### Finding the share of Ge replaced by C that gives GeSn (zinc blende) a chosen density

Using PBEsol in VASP, we look for the share of Ge replaced by C that brings the density of GeSn (zinc blende) to 6.783 g/cm³, within 0.060 g/cm³. We treat the settings as a discrete list: 0, 25, 50, 75 and 100 %. A run at any value outside this list is not possible.

A first calculation at 50 % gives 6.175 g/cm³. The value lies below the target. A single run gives no direction, so we add a second run at 0 %, which gives 5.560 g/cm³. If we draw a straight line through the last two results, it hits the target near 99 %. At 100 %, the nearest setting, we obtain 6.806 g/cm³. That value lies close enough to the target, 6.783 g/cm³, and we stop after three runs.

All runs from the steps above appear below, listed in the order we made them.

| share replaced (%) | density (g/cm³) |
|---|---|
| 50 | 6.175 |
| 0 | 5.560 |
| 100 | 6.806 |